Using VASP with PBE+D3(BJ), runs for SnS2 (CdI2 type) at different values of share of S replaced by Se are made until the mean nearest-neighbour distance comes within 0.01 Å of 2.73 Å. Available settings for the runs: 0, 16.7, 66.7, 83.3 and 100 %, and no others.

First run at 0 %: 2.58 Å. Undershoot on run one, taken at the limit of the settings. Moving inward to 66.7 %, the value is 2.65 Å. Still short of the target, though the direction was right. Next is 100 %, with 2.73 Å. This meets the tolerance. Search finished.

All runs described above are listed below in the order they were made.

| share replaced (%) | mean nearest-neighbour distance (Å) |
|---|---|
| 0 | 2.58 |
| 66.7 | 2.65 |
| 100 | 2.73 |